From a set of 14 crystals that contain strontium, a crystal with a formation energy of −1.37 eV/atom is sought, with a tolerance of 0.08 eV/atom. The formation energy is computed for one candidate at a time using SevenNet-0 in SevenNet.

Values of the mean nearest-neighbour distance from earlier calculations are available for each candidate and are shown in the table below.

| candidate | structure | mean nearest-neighbour distance (Å) |
|---|---|---|
| SrAgSCl | P4/nmm | 2.8102 |
| Sr2TiNbS6 | P4/mmm | 2.5490 |
| SrTiCuO4 | I4mm | 2.0241 |
| SrHf2PbO6 | P4mm | 2.1804 |
| Ba3SrBi2O9 | P-3m1 | 2.3163 |
| Sr4ZrHf3O12 | P4/m | 2.1951 |
| SrO2 | I4/mmm | 1.8840 |
| Sr2InAgO4 | P4/mmm | 2.2219 |
| Sr3SbAs | Pm-3m | 3.1714 |
| SrZn2As2 | P-3m1 | 2.6975 |
| SrCaTiSnO6 | I-4 | 2.0964 |
| KSrHfBiO6 | P4/nmm | 2.2481 |
| Sr5Sb2PO12 | P-1 | 2.0245 |
| Ba3SrZr2Pb2O12 | I4mm | 2.2860 |

Earlier results for crystals that contain strontium show that those with a larger mean nearest-neighbour distance mostly have a higher formation energy. This relation is used to guide the choice of candidates.

The first calculation is carried out for SrTiCuO4 and yields a formation energy of −2.05 eV/atom.

This is too low, so a crystal with a larger mean nearest-neighbour distance is chosen next: Ba3SrZr2Pb2O12, with a mean nearest-neighbour distance of 2.2860 Å. It gives −2.48 eV/atom.

Contrary to expectation, the result for Ba3SrZr2Pb2O12 is further from the target. The mean nearest-neighbour distance alone does not account for the behaviour, and the search continues. Since the result falls short of the target, the next candidate should have a larger mean nearest-neighbour distance. SrAgSCl, at 2.8102 Å, is selected and yields −1.41 eV/atom.

This is the crystal that was sought, and the search concludes here.